## Crystals of space group P4/mmm with a given density

This entry searches 13 crystals of space group P4/mmm for a density of 5.69 g/cm³ within 0.20 g/cm³. Each candidate is calculated in turn with SevenNet-0 in SevenNet.

Candidates listed with their known mean atomic mass:

```
candidate	mean atomic mass (u)
TaPb2BiO6	90.03
Al2CoCu	44.11
SrZr2PbO6	57.33
KSrZr2O6	40.52
BaCaHf2O6	63.04
MgZnTe2	86.22
Zr3HfO8	48.35
Nb6PdPt	107.37
BaGe2PbO6	58.58
BaSr2Ru3O9	50.65
HfTiGe2O6	46.76
ZnNi	62.04
Ba4ZrHfNb2O12	59.84
```

Within crystals of space group P4/mmm, earlier data link a higher mean atomic mass with a higher density in most cases. This guides the choice, and the rule is not applied beyond crystals of space group P4/mmm.

A first calculation for TaPb2BiO6 yields 9.53 g/cm³. Above target, so a lower mean atomic mass is needed. KSrZr2O6, at 40.52 u, gives 4.49 g/cm³. Drawing a straight line through the last two results gives a mean atomic mass near 52.31 u. BaSr2Ru3O9, with 50.65 u, is the closest left and gives 6.53 g/cm³. A linear estimate through the last two points gives a mean atomic mass of about 46.48 u, so HfTiGe2O6, at 46.76 u, is next. It yields 6.09 g/cm³. Too high: the search moves to a lower mean atomic mass, choosing Al2CoCu (44.11 u). The result is 5.82 g/cm³. The value lies within the tolerance, so this crystal is the answer to the search.